Among 14 crystals of space group P4/mmm, one with a maximum zone-centre phonon frequency without LO shift of 267 cm⁻¹, within 30 cm⁻¹, was sought. The maximum zone-centre phonon frequency without LO shift was calculated for one candidate at a time with UPET at the PET-OMAD-S level. The candidates are listed below together with their mean nearest-neighbour distance, taken from earlier calculations.

```
candidate  mean nearest-neighbour distance (Å)
LaSc2S4I                                 2.588
Sc2ZnGa                                  2.860
VInPb2O6                                 2.099
Hf3TiN4                                  2.175
YSc2AlN4                                 2.093
ZrSiCN                                   2.167
CdPbSe2                                  2.942
RhRe                                     2.664
GaAuBi2                                  3.157
Be2PtRu                                  2.401
TiTa3C4                                  2.168
La6MgSi                                  3.358
Ta3Al5                                   2.770
LaMg4Si3                                 2.693
```

In earlier results for crystals of space group P4/mmm, candidates with a larger mean nearest-neighbour distance mostly showed a lower maximum zone-centre phonon frequency without LO shift. The search is directed accordingly.

The calculations began with GaAuBi2, whose maximum zone-centre phonon frequency without LO shift came out as 115 cm⁻¹. Since the last result was too low, a candidate with a smaller mean nearest-neighbour distance was taken. For CdPbSe2 (2.942 Å), 122 cm⁻¹ was obtained. A result below the target was obtained, so LaMg4Si3 was selected, having a smaller mean nearest-neighbour distance of 2.693 Å. The calculation gave 415 cm⁻¹. A linear estimate from the last two results indicated a mean nearest-neighbour distance of about 2.819 Å. The nearest remaining candidate, Sc2ZnGa (2.860 Å), yielded 274 cm⁻¹. The target of 267 cm⁻¹ is thus met within the tolerance, and the search is concluded after four runs.